### Screening crystals that contain gallium by density

Which of 12 crystals that contain gallium has a density of 6.50 g/cm³, within 0.20 g/cm³? We calculate the density for one candidate at a time with r2SCAN in VASP.

Each candidate comes with a known mean atomic mass, as listed below.

```
candidate	mean atomic mass (u)
Ga5As4P (R3m)	67.93
TiGa5Cu2 (I4/mmm)	65.45
GaIn5N6 (P-4m2)	60.66
Sc2Ga3InN6 (R3)	41.50
GaInCu2W4O16 (C2)	54.29
Al2Ga3N5 (I-4m2)	33.32
GaIn (Aem2)	92.27
GaHg3 (P6_3/mmc)	167.87
GaIn4Sb5 (I-4)	113.78
Al7GaP4N4 (P1)	27.41
Mg10GaTl (C2)	43.10
NaGaSi (P4/nmm)	40.27
```

Earlier results for crystals that contain gallium show that those with a higher mean atomic mass mostly have a higher density, and we use this to guide the choice. Al7GaP4N4 goes first, with a density of 3.07 g/cm³. The value is too low. GaIn has a higher mean atomic mass, namely 92.27 u, so it comes next, giving 6.38 g/cm³. With this result inside the tolerance, the search has found its crystal after two runs.